Goal: find the pressure at which the band gap of MgSnO2 (P4mm) is 1.138 eV, give or take 0.040 eV. The calculations are done with r2SCAN+D3(BJ) in GPAW 26.7.0. Runs can only be done at the following settings: 0, 2, 4, 6 and 8 GPa.

The first run, at 0 GPa, gives 1.816 eV. With the first run at one end of the range and its value too high, the remaining choices all lie on one side. Running 4 GPa gives 1.339 eV. A straight line through the last two runs reaches the target at about 5.7 GPa. The nearest available setting is 6 GPa, which gives 1.134 eV. This is close enough to 1.138 eV: 6 GPa gives 1.134 eV. That makes three runs altogether.

For reference, this is the full list of runs, oldest first:

```
pressure (GPa)  band gap (eV)
0                       1.816
4                       1.339
6                       1.134
```